# Determination of the thickness of a hydrogen-capped film with (010) faces at which SiGe (Ama2) attains a prescribed band gap

Calculations with PBE, performed with VASP 6.6.1, are used to establish at which thickness of a hydrogen-capped film with (010) faces the band gap of SiGe (Ama2) comes to 0.676 eV within 0.050 eV. The geometries had been obtained in advance by relaxation with PBEsol. The settings open to calculation are restricted to 5.5, 11.1, 16.6 and 22.2 Å.

The starting point is 5.5 Å, for which 1.947 eV is found. A value that is too high was obtained in the first run, which used the end point of the range of settings. The remaining settings all lie on one side of it, and 11.1 Å is taken next. It gives 1.090 eV. The direction of the last step was correct, but its size was too small. At 16.6 Å, further along, 0.788 eV is obtained. The target has been approached but not reached, and the next run is accordingly made further on, at 22.2 Å. The result is 0.651 eV. The deviation from the target of 0.676 eV is within the tolerance, so the search stops here, after four runs in all.